Using VASP 6.6.1 with r2SCAN, runs at several settings were made to find the pressure at which the mean nearest-neighbour distance of ZrTaNb4N6 (C2/m) is 2.180 Å, within 0.001 Å. Only the settings 0, 2.5, 5 and 7.5 GPa were available for the runs.

The first run, at 0 GPa, gives 2.196 Å.

It is known that pressure usually brings the atoms closer together. As the current value was too high, this pointed towards 2.5 GPa, and that run returned 2.191 Å.

The last two runs give a straight line that meets the target at roughly 8.0 GPa, and the run at the closest available setting, 7.5 GPa, gives 2.180 Å.

This value is sufficiently close to the target, and so no further runs were needed.